The goal is a lattice parameter a of 6.112 Å for CdSe (zinc blende), within 0.009 Å. The setting varied is the share of Cd replaced by Mg. Calculations use r2SCAN+D3(BJ)-ATM in the unnamed plane-wave code. The available settings are limited to 0, 25, 50, 75 and 100 %.

The first run is at 75 %. It gives 5.967 Å. The target is higher than this result. A second point is needed to find the direction. At 25 %, the value is 6.060 Å. The change moved the value toward the target without reaching it. The next run continues in the same direction, at 0 %. It gives 6.108 Å. This value lies within the tolerance. The search is complete after three runs.